### The biaxial strain in the (001) plane that brings BaSrZrHfO6 (F-43m) to the wanted mean nearest-neighbour distance

The question is at which biaxial strain in the (001) plane the mean nearest-neighbour distance of BaSrZrHfO6 (F-43m) reaches 2.271 Å, within 0.002 Å. I answer it with SevenNet-l3i5 calculations in SevenNet. The available runs cover -2, -1, 0, +1 and +2 %, with nothing in between.

The first run, at 0 %, gives 2.264 Å. The value so far is too low. Since stretching a crystal usually moves its atoms apart, I move to +1 %, which gives 2.270 Å. This meets the target 2.271 Å within the tolerance, so no further runs are needed.